# Tuning the maximum zone-centre phonon frequency without LO shift of GaN (wurtzite) through the strain along [0001] under uniaxial stress

We want the strain along [0001] under uniaxial stress at which GaN (wurtzite) has a maximum zone-centre phonon frequency without LO shift of 653.2 cm⁻¹, give or take 1.0 cm⁻¹. To find it we run PBEsol calculations with VASP. What we have to work with is a fixed set of settings, namely 0, +0.8, +1.6 and +2.4 %.

Beginning at 0 %, the result is 677.2 cm⁻¹.
The first run lay at the limit of the available settings, and its value is too high. Of the settings left, +0.8 % is taken next. The result is 669.8 cm⁻¹.
Following a straight line through the last two results lands us near +2.59 %. Running at the closest setting, +2.4 %, we get 653.2 cm⁻¹.
This lands close enough to 653.2 cm⁻¹, so we are done after three runs.